Here's the question: at which biaxial strain in the (100) plane does the density of Ir3WO8 (C2/m) reach 11.35 g/cm³, to within 0.01 g/cm³? We answer it with PET-MAD-S 1.6 calculations in UPET. Here the choice is fixed in advance: a run is possible at -1.5, -0.75, 0, +0.75 and +1.5 % and at no other setting.

Starting with −0.75 %, the result is 11.29 g/cm³.

Here is the reasoning. The value is too low, and stretching a crystal usually lowers its density. Following that, we pick −1.5 % and get 11.35 g/cm³. Here the result is inside the tolerance, and the search is done after two runs.